Screening crystals that contain gallium for a target minimum direct gap

The question is which of 16 crystals that contain gallium reaches a minimum direct gap of 2.017 eV, within 0.100 eV. Candidates are calculated one after another using PBE in VASP.

Each candidate is listed with its mean atomic mass, which is already known.

| candidate | mean atomic mass (u) |
|---|---|
| Ga5As4P (R3m) | 68 |
| AlGa2Sb3 (Imm2) | 89 |
| AlGa2N3 (P-3m1) | 35 |
| Al4GaIn2P7 (Imm2) | 45 |
| Al2Ga2SnO8 (C2/m) | 34 |
| YGa2BiO6 (R3) | 53 |
| Al3Ga2In3N8 (P3m1) | 42 |
| Al2GaP2N (I-4m2) | 33 |
| AlGaSnO5 (P2/m) | 37 |
| GaIn5P6 (Cm) | 69 |
| Sc4GaInN6 (C2/m) | 37 |
| GaIn3S6 (R3) | 61 |
| Ga2AsP (P3m1) | 61 |
| ScGa2In3N6 (P3m1) | 51 |
| AlGaSbP (R3m) | 62 |
| GaPO4 (P3_121) | 27 |

The choice follows earlier results for crystals that contain gallium: those with a higher mean atomic mass mostly have a smaller minimum direct gap.

The search begins with Al2Ga2SnO8, whose minimum direct gap is 2.577 eV. The value lies above the target. A higher mean atomic mass is called for, and Al3Ga2In3N8, at 42 u, gives 0.519 eV. That is below the target, so the next candidate should have a lower mean atomic mass: AlGa2N3, whose mean atomic mass is 35 u. It gives 2.388 eV. Since the value is too high, AlGaSnO5 is tried next for its higher mean atomic mass of 37 u. It gives 2.060 eV. This is the crystal sought, and the search ends.